Which of 11 crystals that contain silicon has a minimum direct gap of 6.664 eV, within 0.200 eV? To find out, the minimum direct gap is calculated with r2SCAN+D3(BJ) in GPAW for one candidate at a time. The structures used here are those obtained from a preceding relaxation with PBE. Each candidate's mean atomic mass is known beforehand and appears in the table below.

| candidate | structure | mean atomic mass (u) |
|---|---|---|
| SiGeO4 | C2 | 27.45 |
| ZnSiN2 | Pna2_1 | 30.37 |
| SiTeO4 | Cmmm | 36.61 |
| SnSiO4 | Cmmm | 35.13 |
| Si2GeO6 | C2 | 24.98 |
| Si2CO6 | C222 | 18.24 |
| Si3N4 | Fd-3m | 20.04 |
| Si5GeC6 | P3m1 | 23.76 |
| K2SiF6 | Fm-3m | 24.47 |
| Si3N4 | P6_3/m | 20.04 |
| SiC | wurtzite | 20.05 |

In the search that follows, one guide is the trend seen earlier for crystals that contain silicon: where the mean atomic mass is higher, the minimum direct gap is mostly smaller.

Calculated first, Si2GeO6 has a minimum direct gap of 5.478 eV.

This is too low, so a crystal with a lower mean atomic mass comes next: SiC, with 20.05 u. It gives 4.461 eV.

The step to SiC did not bring the value closer to the target, despite the rule of thumb. Evidently the mean atomic mass is not the only factor, and the search proceeds. With the last value too low, Si2CO6 is taken next, as its mean atomic mass (18.24 u) is lower. The calculation yields 6.728 eV.

This crystal is the one sought, and the search ends after three runs.